For LiVMnF6 (P4_2nm), the question was at which biaxial strain in the (110) plane its mean nearest-neighbour distance would equal 1.958 Å, within 0.001 Å. It was answered with PBEsol calculations run in Quantum ESPRESSO. Runs were possible only at -2.25, -1.5, -0.75 and 0 %.

The search began at -0.75 %, which gave 1.965 Å. The value so far was too high. Since stretching a crystal usually moves its atoms apart, the next run used -2.25 %, which gave 1.951 Å.

A linear estimate from the last two runs put the target at about -1.50 %, so the next run was at -1.5 %, the closest setting available. It gave 1.958 Å. This met the target within the tolerance. In all, three runs were made.

The following table records every run described above, in order of execution.

```
strain (%),mean nearest-neighbour distance (Å)
-0.75,1.965
-2.25,1.951
-1.5,1.958
```